The question is at which biaxial strain in the (010) plane the density of TaWMo2Se8 (Pmm2) reaches 8.043 g/cm³, within 0.030 g/cm³. We answer it with PBE+D3(BJ) calculations in VASP 6.6.1. No settings other than -2.4, -1.2, 0, +1.2 and +2.4 % can be used for a run.

The starting point is 0 %, with a result of 8.187 g/cm³. Known from physics: stretching a crystal usually lowers its density. With the current value too high, the search moves to +1.2 % and obtains 8.029 g/cm³. The target is reached within the tolerance after two runs, and the search is complete.